Among 11 crystals that contain yttrium, one with a mean nearest-neighbour distance of 2.83 Å, within 0.02 Å, is wanted. The calculations are done with PBE in SIESTA, candidate by candidate.

We already have the mean atomic mass for all candidates, as listed below.

| candidate | mean atomic mass (u) |
|---|---|
| YRh2 (cubic Laves) | 98 |
| Y2In3N5 (Immm) | 59 |
| Y3Si2F (P-4m2) | 57 |
| LaYO3 (P2_1/m) | 55 |
| Y2Sc2InN5 (I4mm) | 45 |
| YAlAu (half-Heusler) | 104 |
| Y3SiGeF (Pmm2) | 64 |
| YScN2 (C2/m) | 40 |
| YSc3N (Pm-3m) | 48 |
| YGa2B3N6 (P3m1) | 29 |
| LaYCl6 (P-6) | 55 |

We can narrow the search with a trend seen in earlier results for crystals that contain yttrium: those with a higher mean atomic mass mostly also have a larger mean nearest-neighbour distance.

We begin with Y3Si2F. Its mean nearest-neighbour distance comes out as 2.63 Å. Too low. The next choice is Y3SiGeF, with a higher mean atomic mass of 64 u, and it yields 2.62 Å. For Y3SiGeF, the value moved away from the target, contrary to the rule of thumb. This shows that the mean atomic mass does not decide everything, and we continue. Since the result is below the target, we look for a higher mean atomic mass. YRh2, at 98 u, gives 2.82 Å. This result meets the tolerance, so this crystal is the one we wanted.